Setting the pressure to get the target volume per atom for V4CN3 (P3m1)

To see where the volume per atom of V4CN3 (P3m1) comes to 11.01 Å³ within 0.01 Å³, I varied the pressure and calculated each case with optB88-vdW in SIESTA 5.4.2. Of all the settings, only 0, 1.5, 3 and 4.5 GPa are open to me for runs.

Starting at 1.5 GPa, I got a value of 10.93 Å³.

The value so far was too low. Since pressure lowers the volume per atom, I knew which side to go to, and the next run at 0 GPa gave 11.01 Å³.

That falls within the tolerance, so I did not need further runs. It took two runs in all.